We used MACE 0.3.16 with MACE-MPA-0 to work out which biaxial strain in the (0001) plane gave Mn3Ga2InNi6 (P-3m1) a density of 8.386 g/cm³, allowing 0.020 g/cm³ either way. Only the settings -2.4, -1.2, 0, +1.2 and +2.4 % are admissible for the calculations.

We opened with a run at +2.4 %. It returned 8.003 g/cm³.

At this point the value was too low. We knew that stretching a crystal usually lowers its density, so we moved to +1.2 %, which gave 8.145 g/cm³.

Joining the last two results with a straight line pointed to about -0.8 % for the target. The run at -1.2 %, the nearest available setting, gave 8.397 g/cm³.

That landed within the tolerance, which ended the search.